At what pressure does the bulk modulus of ZnO (zinc blende) come to 192 GPa, within a tolerance of 3 GPa? This is settled by calculations at the PBEsol level in Quantum ESPRESSO. Calculations are, however, available only at 0, 5, 10 and 15 GPa, so the answer must be drawn from these settings alone.

Starting at 0 GPa, one obtains 147 GPa. At the extreme setting tried first, the value came out too low. This leaves only the settings on one side of it, and of these 10 GPa is the next to be tried, yielding 190 GPa. With the target met to within the tolerance, nothing further is required.